Among 11 crystals that contain germanium, which one reaches a band gap of 3.4 eV within 0.1 eV? r2SCAN+D3(BJ) calculations in GPAW test one candidate at a time. Structural relaxation preceded these calculations and used PBEsol. Known values of the mean atomic mass for all candidates:

```
candidate  structure  mean atomic mass (u)
Li2GeO3       Cmc2_1                    22
SiGe4SnN8        R3m                    39
Ge2Sn3C        I-4m2                    86
BaAlGeH         P3m1                    59
Ga2SiGeO7         Cm                    32
Si2Ge3C         Imm2                    48
Ge2SiN4          R3m                    33
Ge2N2O        Cmc2_1                    38
Ge2SiN4        I-42d                    33
AlCu6Ge         Pmm2                    60
Ge3C            P3m1                    57
```

The search is guided by a trend seen in earlier results for crystals that contain germanium: where the mean atomic mass is higher, the band gap is mostly smaller. For the first candidate, Ge2SiN4 (I-42d), the band gap comes out as 3.2 eV. To raise the result, a crystal with a lower mean atomic mass is taken: Ga2SiGeO7 (32 u). Its result is 3.5 eV. Its result meets the target of 3.4 eV within the tolerance, and the search among the crystals ends.